## In search of the right biaxial strain in the (001) plane: the volume per atom of CaNb2O6 (Pbcn)

At which biaxial strain in the (001) plane does the volume per atom of CaNb2O6 (Pbcn) reach 12.579 Å³, within 0.020 Å³? Calculations with PET-MAD-S 1.6+D3(BJ) in UPET are used to answer this question. Calculations are available only at the following settings: -0.75, 0, +0.75 and +1.5 %.

An initial run is made at 0 %, and it gives 12.356 Å³. It is well established that stretching a crystal usually gives it more volume. As the current result was too low, the setting +0.75 % was the sensible next choice, and it returned 12.475 Å³.

The two latest results, joined by a straight line, suggest about +1.41 %. At +1.5 %, the closest available value, the calculation gives 12.592 Å³. This meets the target within the tolerance, and three runs were needed in all.